One at a time, 8 films that contain copper are calculated with HSE06 in VASP until one shows an electron affinity of 3.7 eV, within 0.1 eV. Structural relaxation preceded these calculations and was done with PBE. The band gap of each candidate is known from earlier calculations and is listed below.

| candidate | crystal structure | film | band gap (eV) |
|---|---|---|---|
| LaCuSO(11-20) | P-6m2 | 4.0 Å | 3.236 |
| CuSbS2(010) | Pnma | 9.6 Å | 1.475 |
| GaCuPCl(11-20) | R3m | 7.7 Å | 2.873 |
| AlInCu2O4(010) | C2/m | 7.7 Å | 1.288 |
| InCuO2(11-20) | R-3m | 10.1 Å | 1.402 |
| GaCuSe2(110) | I-42d | 6.0 Å | 1.639 |
| LaCuSeO(100) | P4/nmm | 8.1 Å | 2.385 |
| AlCuTe2(110) | I-42d | 10.8 Å | 1.691 |

The choice is guided by earlier results for films that contain copper: in these, a larger band gap mostly comes with a smaller electron affinity.

The first candidate is LaCuSO(11-20), and its electron affinity comes out as 1.5 eV. Too low a result calls for a smaller band gap, and CuSbS2(010), with 1.475 eV, gives 4.3 eV. Linear estimation from the last two results suggests a band gap of about 1.852 eV. Nearest among those left is AlCuTe2(110), with 1.691 eV, which gives 4.0 eV. With the result above the target, LaCuSeO(100) is chosen for its larger band gap of 2.385 eV. It gives 1.9 eV. No crystal was found. According to the guiding rule and the values computed so far, the wanted structure should have a band gap between 1.691 eV and 2.385 eV, but no untried candidate has a value in that range. The closest result was the 4.0 eV obtained for AlCuTe2(110).